### Fermi velocity of crystals that contain nitrogen: locating a target value

Among 11 crystals that contain nitrogen, we look for one with a Fermi velocity of 7.141 ×10⁵ m/s, to within 0.200 ×10⁵ m/s. Candidates are calculated one after another with r2SCAN in the unnamed code. The geometries come from an earlier relaxation with PBE.

Known in advance for every candidate: the mean atomic mass.

<table>
<tr><th>candidate</th><th>mean atomic mass (u)</th></tr>
<tr><td>RuMoN2 (R-3m)</td><td>56.26</td></tr>
<tr><td>ZrHfCN (R3m)</td><td>73.93</td></tr>
<tr><td>TaNbCN (R3m)</td><td>74.97</td></tr>
<tr><td>WN (WC type)</td><td>98.92</td></tr>
<tr><td>WMoN2 (Imm2)</td><td>76.95</td></tr>
<tr><td>ZrNbN2 (P-6m2)</td><td>53.04</td></tr>
<tr><td>Nb2CN (Imm2)</td><td>52.96</td></tr>
<tr><td>NbMoN2 (R-3m)</td><td>54.22</td></tr>
<tr><td>In2CN (R-3m)</td><td>63.91</td></tr>
<tr><td>TaMoN2 (R-3m)</td><td>76.23</td></tr>
<tr><td>HfTiCN (R3m)</td><td>63.09</td></tr>
</table>

The choice is guided by earlier results for crystals that contain nitrogen: in these, a higher mean atomic mass mostly comes with a higher Fermi velocity. First candidate: Nb2CN, with 3.535 ×10⁵ m/s. To raise the result, TaMoN2 is taken next, with a higher mean atomic mass of 76.23 u. It gives 5.584 ×10⁵ m/s. From the last two results, a straight line places the target near a mean atomic mass of 93.91 u. Nearest among those left: WN (98.92 u). Result: 7.198 ×10⁵ m/s. The result is within the tolerance, so this is the crystal that was looked for.